Which of 9 crystals of four elements has a mean nearest-neighbour distance of 2.138 Å, within 0.020 Å? To find out, I calculated the mean nearest-neighbour distance of the candidates one at a time with PBE in VASP 6.6.1. Each candidate's mean atomic mass, known in advance, is given below:

| candidate | mean atomic mass (u) |
|---|---|
| ScAlGa4N6 (P3m1) | 36 |
| Ti2V3MoN6 (P3m1) | 36 |
| Ba3CaN2O (P4/mmm) | 71 |
| Zr3Hf3Al6C10 (P3m1) | 50 |
| BaCaRu2O6 (I-42m) | 48 |
| HfTi3Si2Ge2 (Fmmm) | 65 |
| HfNbSnO6 (Imm2) | 54 |
| Lu2Sc2AsP3 (I4/mmm) | 76 |
| ZnCdSeS (P-4m2) | 72 |

Among crystals of four elements, a higher mean atomic mass has mostly gone together with a larger mean nearest-neighbour distance in earlier results, and this guided the search.

The first calculation, for Ba3CaN2O, gave 2.546 Å.

This value is too high. A lower mean atomic mass was called for, so I chose BaCaRu2O6, at 48 u, which gave 2.128 Å.

This result, 2.128 Å for BaCaRu2O6, is within the tolerance, so the search ended after two runs.